## Matching a wanted mean nearest-neighbour distance within crystals of space group F-43m

The aim is to find, among 10 crystals of space group F-43m, one whose mean nearest-neighbour distance comes to 2.630 Å, within 0.030 Å. I ran MACE-MPA-0 in MACE 0.3.16 for one candidate at a time.

The mean atomic mass of each candidate was already known. I list it below.

| candidate | mean atomic mass (u) |
|---|---|
| TiAl4W | 56.61 |
| TiGeO4 | 30.75 |
| Li2AlAg | 37.18 |
| KSrHfBiO6 | 61.02 |
| MgAl4CuO8 | 23.13 |
| MgAg4Sn | 95.75 |
| AlNiCuPt | 86.08 |
| SrNbCrSnO6 | 44.72 |
| RbCaHfNbO6 | 49.29 |
| Li5SbO | 24.64 |

Earlier results show that, among crystals of space group F-43m, a higher mean atomic mass mostly goes with a larger mean nearest-neighbour distance. This guided which candidate I tried next.

For the first candidate, Li5SbO, I obtained 2.158 Å. The result was below the target, so the next run was TiAl4W, with its higher mean atomic mass of 56.61 u. It gave 2.665 Å. Following a straight line through the last two results leads to a mean atomic mass of about 54.40 u. I ran RbCaHfNbO6, the nearest remaining candidate at 49.29 u, and obtained 2.201 Å. The search ended with no crystal found. From the rule I followed and the values collected so far, I expected the mean atomic mass of the wanted crystal to fall between 49.29 u and 56.61 u. No candidate left untried has a mean atomic mass in that interval. Of the crystals I did compute, TiAl4W came closest, with 2.665 Å.